At which strain along [010] under uniaxial stress does the volume per atom of W2MoO9 (Cmmm) equal 15.67 Å³, within 0.02 Å³? PET-OMat-S calculations in UPET 0.3.1 are used to answer this. Runs are available at -1.5, -0.75, 0, +0.75 and +1.5 % and at no intermediate or further settings.

Starting at 0 %, the calculated value is 15.50 Å³.
It is known that stretching a crystal usually gives it more volume. With the current value too low, this points to +1.5 % as the next setting. The run gave 15.67 Å³.
This is sufficiently close to the target of 15.67 Å³, so the search ends after two runs.